### Selecting from crystals of space group Pmm2 by bulk modulus

We search among 13 crystals of space group Pmm2 for one with a bulk modulus of 74.67 GPa within 8.00 GPa, computing one candidate at a time with PET-MAD-S 1.6 in UPET 0.3.1.

The table below lists the volume per atom of each candidate from earlier calculations.

| candidate | volume per atom (Å³) |
|---|---|
| BaCaPd2Si2 | 23.7 |
| LaPt2SiGe | 18.9 |
| Al2B4AsP5 | 14.6 |
| Nb4CN3 | 10.9 |
| AlAg6Bi | 18.7 |
| TlCdAg2 | 20.6 |
| HfNb3N4 | 10.9 |
| GaAg6Sn | 17.9 |
| Ag2AuPd | 16.8 |
| TaMoN2 | 10.4 |
| AlInBiAs | 30.0 |
| Ba2Li2AsP | 26.3 |
| In2B2AsP3 | 18.4 |

Among crystals of space group Pmm2, a larger volume per atom has mostly gone together with a lower bulk modulus in earlier results, and the search makes use of this.

We begin with Nb4CN3 and find 267.60 GPa. The result lies above the target. We move to a larger volume per atom and choose Ba2Li2AsP (26.3 Å³), which yields 36.63 GPa. The last two results define a line that meets the target at a volume per atom of roughly 23.8 Å³. We choose BaCaPd2Si2, with 23.7 Å³, and get 72.36 GPa. The value meets the target of 74.67 GPa within the tolerance, so this crystal is the one we want.